## Search for the thickness of a film with (11-20) faces at which HfSiC2 (P3m1) reaches a given electron affinity

The search looks for the thickness of a film with (11-20) faces that brings the electron affinity of HfSiC2 (P3m1) to 2.72 eV within 0.04 eV, using LDA calculations in VASP. The available settings are 5, 6.7, 8.3 and 10 Å. Runs at other settings are not possible.

Starting at 5 Å, the result is 3.50 eV. The value from the first run, made at an end of the range, is too high. The settings left all lie on one side. The next run uses 6.7 Å and yields 2.94 eV. Not far enough yet. The run at 8.3 Å, further in the same direction, gives 2.90 eV. Continuing in the same direction to 10 Å gives 2.74 eV. The result lies within the tolerance of the target, and the search stops after four runs.